Our goal is a density of states near the Fermi level of 0.81 states/eV per atom for Ta5NbC6 (Pmmm), within 0.02 states/eV per atom, and the setting we can change is the share of Ta replaced by Cr. We find it by running PBEsol calculations in Quantum ESPRESSO. To answer this, we work with a short list of settings: 40, 60, 80 and 100 %. No other settings can be used for the runs.

The first run, at 40 %, gives 0.43 states/eV per atom. With 80 %, the next run gives 0.72 states/eV per atom. We chose this setting because the first run, made at one end of the range, gave a value that was too low, which leaves only the settings on one side. The last two runs define a straight line, and that line reaches the target near 92 %. The closest setting on offer is 100 %. It gives 0.81 states/eV per atom. This is within the tolerance, so we stop. In total the search needed three runs.